## Adjustment of share of Ga replaced by In to obtain a prescribed band gap for AlGa3O6 (R3)

For AlGa3O6 (R3), the share of Ga replaced by In is varied until the band gap comes within 0.080 eV of 2.672 eV, with each setting calculated in FLEUR MaX-R8.1 at the LDA level. The geometries are those obtained from an earlier relaxation with PBEsol. Only the settings 0, 33.3, 66.7 and 100 % are available for runs.

Starting at 100 %, the first result is 1.720 eV.

Because the first run was placed at the end of the available range and its value was too low, the search is restricted to the settings on one side. The next run uses 33.3 %, and 2.656 eV is obtained.

The search therefore ends, the target of 2.672 eV having been reached within the tolerance after two runs.